Setting the minimum direct gap of Na4TeO5 (P-1) through the pressure

Which pressure brings the minimum direct gap of Na4TeO5 (P-1) to 4.011 eV within 0.040 eV? HSE06@PBE runs in GPAW decide it. The input structures are PBE relaxed structures. Runs are possible only at 0, 4, 8, 12 and 16 GPa.

The first setting, 12 GPa, gives 4.408 eV. Above target, direction unknown. Second run at 4 GPa: 3.992 eV. The target of 4.011 eV is met within tolerance, so the search stops here. Interpolated between the runs, the setting for exactly 4.011 eV is about 4.37 GPa.